At which biaxial strain in the (0001) plane does the strain normal to the plane of Zr2HfNb2N5 (R3m) reach -0.8 %, within 0.2 %? Calculations with r2SCAN in the unnamed plane-wave code answer this. Runs are possible only at -1.6, -0.8, +0.8 and +1.6 %.

The first run, at +1.6 %, gives -1.6 %. So far the value is too low. It is known that a crystal that is stretched in a plane usually gets thinner across it. This points to -0.8 % as the next setting. The result is 0.8 %.

The linear estimate from the last two runs is about +0.80 %. The next run uses the nearest available setting, +0.8 %, and gives -0.8 %. The result is close enough to the target. No further runs are needed.